To find which of 10 crystals that contain tellurium has a longitudinal speed of sound within 0.05 km/s of 3.28 km/s, I calculated the candidates in turn with PET-MAD-S 1.6, using UPET.

I already had the mean atomic mass for all of them:

| candidate | structure | mean atomic mass (u) |
|---|---|---|
| ZnHgTeSe | P3m1 | 118.1 |
| Sn6Te3Se2S | C2/m | 107.1 |
| Zn2CdTe2Se | P3m1 | 96.2 |
| Cd3PtTeSe3 | P4/mmm | 112.1 |
| TeO3 | R-3c | 43.9 |
| Cu6TeSeS4 | P3m1 | 59.7 |
| Zn4TeSe2S | Pmm2 | 72.4 |
| Be2Cd2Te3Se | R3m | 88.1 |
| In2TeSe | P4/mmm | 109.1 |
| Ga4Te2SeS3 | Cm | 70.9 |

For crystals that contain tellurium, previous results suggest that a higher mean atomic mass tends to mean a lower longitudinal speed of sound, and I picked candidates accordingly.

I started with Be2Cd2Te3Se, whose longitudinal speed of sound came out at 3.80 km/s. Too high. Next I took Sn6Te3Se2S, whose mean atomic mass is higher (107.1 u), and got 3.49 km/s. That was too high. I tried Cd3PtTeSe3 next, with a mean atomic mass of 112.1 u, which is higher, and found 3.68 km/s. Cd3PtTeSe3 went the wrong way, contrary to what I expected from its mean atomic mass. So mean atomic mass is only part of the picture, and I continued. To bring the value down, we try ZnHgTeSe, with a mean atomic mass of 118.1 u, which is higher. It returns 3.29 km/s. So this is the crystal I was looking for, and I stopped after four runs.